The search is among 11 crystals of space group C2/m that contain sulfur. The target is a maximum zone-centre phonon frequency without LO shift of 350 cm⁻¹, within 6 cm⁻¹. Calculations are made singly, with MACE-MPA-0+D3(BJ) in MACE.

Values of bulk modulus from earlier calculations are available for all candidates. They are shown here.

```
candidate    bulk modulus (GPa)
HfSn2S6                    45.9
SiSn3S8                    43.6
HfSn4S10                   43.4
Bi2Sb2Te3S3                30.0
ZrHfSn2S8                  52.6
Bi4Se3S3                   35.3
ZrHf4S10                   46.2
Ti2Sn3S10                  47.6
Sb4Te3S3                   28.2
AlGaS3                     84.4
Zr2Hf3S10                  47.3
```

For crystals of space group C2/m that contain sulfur, earlier results indicate that bulk modulus and maximum zone-centre phonon frequency without LO shift mostly rise together. The candidates are chosen with this in mind.

For HfSn4S10, taken first, a maximum zone-centre phonon frequency without LO shift of 332 cm⁻¹ is found. The value is too low. The next candidate, Ti2Sn3S10, has a higher bulk modulus (47.6 GPa). For it, 347 cm⁻¹ is obtained. This crystal meets the requirement. The search is finished after two runs.